**Searching crystals of three elements for a target maximum zone-centre phonon frequency without LO shift**

Using MACE-MPA-0 in MACE, we calculate the maximum zone-centre phonon frequency without LO shift of 9 crystals of three elements one after the other until one of them comes within 20.00 cm⁻¹ of 154.38 cm⁻¹. Earlier calculations provide the mean nearest-neighbour distance of every candidate, as summarized in the following table.

\begin{tabular}{lr}
\hline
candidate & mean nearest-neighbour distance (Å) \\
\hline
TaMo3N4 (P-3m1) & 2.17 \\
TaNb3N4 (Pmm2) & 2.21 \\
Mn2Ni3Au3 (P-4m2) & 2.68 \\
ScAlAs2 (Pnma) & 2.58 \\
EuPdSb (P6\_3/mmc) & 2.90 \\
In7Sb3P4 (R3m) & 2.65 \\
CrW3O12 (Pmmm) & 1.90 \\
HfMo2N3 (P-6m2) & 2.21 \\
HfTiSe4 (I-4m2) & 2.57 \\
\hline
\end{tabular}

In crystals of three elements, as earlier results show, the maximum zone-centre phonon frequency without LO shift mostly decreases as the mean nearest-neighbour distance becomes larger. This served as our guide in the search.

1. The search begins with TaMo3N4. Its maximum zone-centre phonon frequency without LO shift is 588.63 cm⁻¹.
2. Since the value is too high, the next choice is In7Sb3P4, with a larger mean nearest-neighbour distance of 2.65 Å. Its result is 315.83 cm⁻¹.
3. The result is above the target. We therefore pick EuPdSb, whose mean nearest-neighbour distance is larger at 2.90 Å, and obtain 165.33 cm⁻¹.

This crystal therefore meets the requirement, which completes the search after three runs.